Objective: the share of Al replaced by Ga at which LiAlO2 (R-3m) has a lattice parameter a of 2.802 Å, to within 0.006 Å. Method: PBEsol as implemented in the unnamed code. Calculations are available only at the following settings: 0, 33.3, 66.7 and 100 %.

The first run, at 100 %, gives 2.913 Å. With the first result, obtained at the end of the range, exceeding the target, the remaining candidates all lie on one side. 66.7 % follows and yields 2.877 Å. The target is not yet reached, though the direction is correct. At 33.3 % the result is 2.841 Å. The last step moved toward the target but not far enough. The next run, at 0 %, gives 2.802 Å. This lies within the tolerance, and the search ends.